Which of the films with (110) faces has the wanted ionisation energy

Task: among 11 films with (110) faces, identify one whose ionisation energy is 7.37 eV to within 0.09 eV. The ionisation energy is obtained with PBEsol+D3 calculations in SIESTA 5.4.2, one crystal at a time. We begin with the mean nearest-neighbour distance of each candidate, known from earlier calculations.

```
candidate      crystal structure    film  mean nearest-neighbour distance (Å)
ZnF2(110)                 rutile  10.2 Å                                1.982
Sn2IF3(110)                 Cmcm   4.1 Å                                2.319
ZnO(110)             zinc blende   6.4 Å                                1.906
RbCl(110)              CsCl type  13.7 Å                                3.332
ZnS(110)             zinc blende   5.8 Å                                2.286
GaCuSe2(110)               I-42d   4.0 Å                                2.370
CdTe(110)            zinc blende   9.2 Å                                2.768
Zn2CdO3(110)              Cmc2_1  10.1 Å                                1.969
RbI(110)               CsCl type  15.4 Å                                3.752
In2Ge2O7(110)               C2/m   5.3 Å                                1.849
AlAs(110)            zinc blende  16.2 Å                                2.453
```

Earlier results for films with (110) faces show that those with a larger mean nearest-neighbour distance mostly have a lower ionisation energy. This guides the choice.

First, Zn2CdO3(110): 5.78 eV. The result is too low, so a crystal with a smaller mean nearest-neighbour distance comes next: In2Ge2O7(110), with a mean nearest-neighbour distance of 1.849 Å. It gives 7.34 eV. In2Ge2O7(110) meets the target with 7.34 eV, after two runs.